### Which strain along [010] under uniaxial stress gives TiWBi2O8 (C2) the wanted density

For TiWBi2O8 (C2), the strain along [010] under uniaxial stress is varied until the density comes within 0.01 g/cm³ of 8.27 g/cm³. All runs use PET-OMat-S+D3(BJ) in UPET 0.3.1. The choice of setting is limited to -1.2, 0, +1.2 and +2.4 %.

At 0 %, the first result is 8.31 g/cm³.

The last result was too high. The choice of the next setting follows from the fact that stretching a crystal usually lowers its density. That setting is +2.4 %. It yields 8.21 g/cm³.

By a straight line through the last two results, the target lies at about +1.0 %. +1.2 % is the nearest setting that can be used. It gives 8.26 g/cm³.

This is within the tolerance of the target. The search ends.